Calculations with PET-OMat-S in UPET 0.3.1 were used to find at which biaxial strain in the (0001) plane the mean nearest-neighbour distance of LaY3O6 (R3) came to 2.274 Å, within 0.003 Å. No runs were possible at settings other than -1.2, 0, +1.2 and +2.4 %.

The first calculation was done at +2.4 % and gave 2.295 Å. The value so far was too high. Since stretching a crystal usually moves its atoms apart, the next run used 0 %, which gave 2.259 Å.

A straight line through the last two runs reached the target at about +1.0 %. The nearest available setting was +1.2 %, which gave 2.276 Å. This met the target within the tolerance. In all, three runs were made.

The table below lists all runs described above, in the order in which they were made.

```
strain (%)  mean nearest-neighbour distance (Å)
2.4                                       2.295
0                                         2.259
1.2                                       2.276
```